This study seeks the strain along [001] under uniaxial stress that brings the minimum direct gap of GeSnTeSe (Pmn2_1) to 0.990 eV, within 0.010 eV, by means of TASK calculations with GPAW 26.7.0. The crystal structures entering these calculations had been optimized with rev-vdW-DF2. Calculations could be carried out only at -1, 0, +1 and +2 %.

The first run, at 0 %, gives 1.067 eV. Because the value is too high and one run alone does not reveal which way to proceed, a second calculation at +1 % is carried out. It returns 1.143 eV. A linear estimate from the last two runs gives about -1.0 %. The nearest setting that can be used is -1 %, yielding 0.989 eV. The value thus meets the target of 0.990 eV within the stated tolerance, and the search ends here after three runs.

The runs described above are listed below in the order in which they were carried out.

| strain (%) | minimum direct gap (eV) |
|---|---|
| 0 | 1.067 |
| 1 | 1.143 |
| -1 | 0.989 |